The aim of this search is to identify, among 8 crystals that contain selenium, one whose density of states near the Fermi level equals 0.654 states/eV per atom to within 0.010 states/eV per atom. Each candidate was calculated individually with SIESTA at the LDA level. Structural relaxation had been carried out with r2SCAN before the present calculations.

Known values of mean atomic mass for the candidates are collected in the table below.

```
candidate           mean atomic mass (u)
Cu3SbSe4 (I-42m)                      79
CuGe2Te2Se (Imm2)                     90
TaNbSe8 (P422)                        91
CoCu2SnSe4 (I-42m)                    78
NiSe (NiAs type)                      69
Zr5Se3S (Cm)                          81
ZnCu2PbSe4 (I-4)                      89
KNi2Se2 (I4/mmm)                      63
```

Previous results for crystals that contain selenium show a general tendency for the density of states near the Fermi level to be lower when the mean atomic mass is higher, and candidates were chosen with this in mind.

1. The first calculation, for CuGe2Te2Se, yields a density of states near the Fermi level of 0.479 states/eV per atom.
2. Since the result is too low, a candidate with a lower mean atomic mass was selected, namely Zr5Se3S (81 u), which gives 0.663 states/eV per atom.

Its value matches the target of 0.654 states/eV per atom within the tolerance, so this is the crystal being looked for.